**Which of the crystals of space group I4/mmm meets the shear modulus requirement**

We search 11 crystals of space group I4/mmm for a shear modulus of 29.97 GPa within 2.00 GPa, running MACE-MPA-0 in MACE 0.3.16 on one candidate after another. The following table gives the mean nearest-neighbour distance of the candidates, taken from earlier calculations.

| candidate | mean nearest-neighbour distance (Å) |
|---|---|
| Sn5Te4Se | 3.119 |
| Ta2NbC3 | 2.230 |
| HfCr2N3 | 2.013 |
| V7Mn | 2.550 |
| Sr2Mg3As2O2 | 2.460 |
| Sc2SeO2 | 2.289 |
| ScGa4Mo2 | 2.630 |
| RbLaBi | 3.557 |
| Sn4PbSe5 | 3.009 |
| MnAl2Ni3 | 2.501 |
| Ba2La2CuO6 | 2.249 |

The choice draws on earlier results for crystals of space group I4/mmm: where the mean nearest-neighbour distance is larger, the shear modulus is mostly lower.

The search begins with HfCr2N3. Its shear modulus comes out at 62.16 GPa. Above target. Next comes Sc2SeO2, with a larger mean nearest-neighbour distance (2.289 Å), and the result is 30.02 GPa. Sc2SeO2 returns 30.02 GPa and meets the target, which closes the search after two runs.